This search looks for the biaxial strain in the (0001) plane that gives VFeO3 (R3c) an in-plane stress of 4.6 GPa. The tolerance is 0.7 GPa. Each run uses SevenNet-l3i5 in SevenNet. Only -3, -1.5, +1.5 and +3 % can be used. Other settings are not available for runs.

A first calculation at -3 % gives -4.0 GPa. So far the result is too low. Since more stretching needs more tensile stress, the search moves to +1.5 %. That run gives 3.4 GPa. The change helped but was not enough. A run further on, at +3 %, gives 6.9 GPa. Settings +1.5 % and +3 % are adjacent. One result lies above 4.6 GPa and the other below. Neither falls within the tolerance. The search stops here. The nearest result is 3.4 GPa, from +1.5 %. A straight-line estimate for the target is about +2.0 %.